Search for a given maximum gap near the Fermi level among point defects in crystals that contain magnesium

The aim is to identify, among 13 point defects in crystals that contain magnesium, a crystal whose maximum gap near the Fermi level is 3.52 eV within 0.10 eV. Calculations with HSE06 in the unnamed code are performed on one candidate at a time.

The table below lists the distance to the site's neighbours of every candidate, taken from earlier calculations.

| candidate | crystal structure | defect | mean distance to neighbours (Å) |
|---|---|---|---|
| Mg2Zn2HgSe5 | I-4m2 | I-doped, cell of 50 atoms | 2.9346 |
| MgWO4 | P2/c | 25% Cu | 2.1000 |
| MgTe | R3m | As-doped, cell of 42 atoms | 2.6949 |
| Mg2CdSeS2 | Cmc2_1 | Be-doped, cell of 36 atoms | 2.2061 |
| Mg3Pb4Se4S3 | R3m | 25% Sn | 2.9738 |
| MgCd5S6 | P3m1 | As-doped, cell of 36 atoms | 2.6033 |
| Mg2GaCuSe4 | I-42m | I-doped, cell of 40 atoms | 2.8553 |
| MgTi2O5 | Cmcm | S-doped, cell of 48 atoms | 2.3580 |
| MgSnAsP | I2_12_12_1 | Te-doped, cell of 32 atoms | 2.8312 |
| MgPSe3 | – | 25% Si, sheet | 2.2404 |
| MgMoO4 | C2/m | P-doped, cell of 48 atoms | 2.2421 |
| MgHg3Te4 | I-42m | Cd-doped, cell of 32 atoms | 2.8396 |
| MgAl2O4 | Cmcm | 2.5% S | 2.2001 |

For point defects in crystals that contain magnesium, the maximum gap near the Fermi level has been found in most cases to decrease as the distance to the site's neighbours increases, which informs the selection of the next candidate.

Starting with Mg3Pb4Se4S3 with 25% Sn, the calculated maximum gap near the Fermi level amounts to 0.59 eV.

This result is too low, so a crystal with a smaller distance to the site's neighbours is taken next: S-doped MgTi2O5, whose distance to the site's neighbours is 2.3580 Å. It gives 3.52 eV.

With 3.52 eV, S-doped MgTi2O5 satisfies the target of 3.52 eV, after two runs.